### Finding the share of Cl replaced by Br that gives TiCdCl6 (single layer) a chosen band gap

At which share of Cl replaced by Br does the band gap of TiCdCl6 (single layer) reach 2.639 eV, within 0.040 eV? This section answers the question with HSE03 calculations in VASP 6.6.1. The structures used here come from an earlier relaxation with PBEsol, not with the method of the present calculations. You may choose only among 0, 16.7, 50, 83.3 and 100 %, since no other settings can be run.

A first calculation at 100 % yields 2.420 eV.
The first run was made at an extreme setting, and the result was below the target. This leaves settings on one side only. We therefore try 83.3 % next and obtain 2.435 eV.
The value moved toward the target, though not far enough. So we continue to 16.7 %, which gives 2.870 eV.
A straight line through the last two runs reaches the target at about 52 %. The nearest available setting is 50 %, which gives 2.631 eV.
With this result close enough to 2.639 eV, the search ends after four runs.